Which of 11 crystals that contain tantalum has a volume per atom of 18.1 Å³, within 0.2 Å³? The volume per atom is calculated with PET-MAD-S 1.6 in UPET 0.3.1, one candidate at a time.

The candidates and their mean atomic masses, known in advance:

| candidate | mean atomic mass (u) |
|---|---|
| Ta4WC5 (R-3m) | 96.8 |
| TaAuPb2O6 (Fm-3m) | 88.8 |
| TaNbC2 (C2/m) | 74.5 |
| Ta2O5 (Cmmm) | 63.1 |
| TaW (Cmm2) | 182.4 |
| TaRu3 (Cu3Au type) | 121.0 |
| TaWMo2As4 (Pmm2) | 107.0 |
| TaNb2 (Fmmm) | 122.3 |
| Ta2AlCu (Pmmm) | 113.1 |
| Ta6PtRh (P4/mmm) | 173.0 |
| TiTaSi2 (Pmm2) | 71.2 |

Among crystals that contain tantalum, a higher mean atomic mass has mostly gone with a larger volume per atom in earlier results. The choice of the next candidate relies on this, within crystals that contain tantalum only.

First candidate: TiTaSi2, giving 15.2 Å³.

The result falls short of the target. Next is TaNb2, whose mean atomic mass is higher at 122.3 u, and it gives 18.2 Å³.

This matches the target of 18.1 Å³ within the tolerance, so the crystal is the one looked for.